For AlGaSbAs (R3m), the question was which biaxial strain in the (0001) plane would bring the minimum direct gap to 0.438 eV, within 0.007 eV. Runs with PBEsol in the unnamed code were made to settle it. Only -1.5, 0, +1.5 and +3 % were open to calculation, so the answer had to be chosen from among these values.

The search started with a run at +3 %, which gave 0.297 eV. With the first run at the end of the available range and its result too low, every remaining candidate lay on one side. We took +1.5 % next and obtained 0.330 eV. Since the last step had not gone far enough, we continued to -1.5 %, which gave 0.441 eV. This was within the tolerance of the target, and the search ended after three runs. Interpolating between the runs, exactly 0.438 eV would have been reached at about -1.42 %.